From 8 crystals of three elements, a crystal is to be identified whose volume per atom is 12.3 Å³, within 0.7 Å³. The volume per atom is obtained one candidate at a time from AM05 calculations in SIESTA 5.4.2. The table below lists the mean atomic mass of each candidate, which is already known.

```
candidate	mean atomic mass (u)
Na2SiO3 (Cmc2_1)	20.34
LiCu2Ge (Heusler)	51.67
GaB3P4 (P-43m)	28.26
ZnBeO2 (P3m1)	26.60
Ba2PCl (R-3m)	85.27
ZnCd3Se4 (Amm2)	89.81
HfTiO4 (P-4m2)	48.39
Zn3AsP (Cmme)	60.41
```

Among crystals of three elements, a higher mean atomic mass has in earlier results mostly gone with a larger volume per atom, and the search is guided accordingly.

The first crystal calculated is Zn3AsP, with a result of 19.1 Å³.

The value is too high. Taking HfTiO4 next, whose mean atomic mass is 48.39 u and thus lower, gives 10.4 Å³.

A straight line through the last two results puts the target at a mean atomic mass of about 51.02 u. Of the crystals left, LiCu2Ge comes nearest, with 51.67 u. It gives 12.2 Å³.

The result matches the target of 12.3 Å³ within the tolerance, so this crystal is the one looked for, found after three runs.